This entry seeks the strain along [110] under uniaxial stress at which BaO2 (I4/mmm) has a volume per atom of 16.65 Å³. A deviation of 0.01 Å³ is accepted. The runs use r2SCAN in VASP 6.6.1. Each run must use one of the settings -1.5, -0.75, 0, +0.75 and +1.5 %.

The first run, at 0 %, gives 16.58 Å³.

The result up to now is too low. The relevant fact is that stretching a crystal usually gives it more volume. This points toward +0.75 %. At +0.75 % the value is 16.65 Å³.

The tolerance is met. The search is complete after two runs.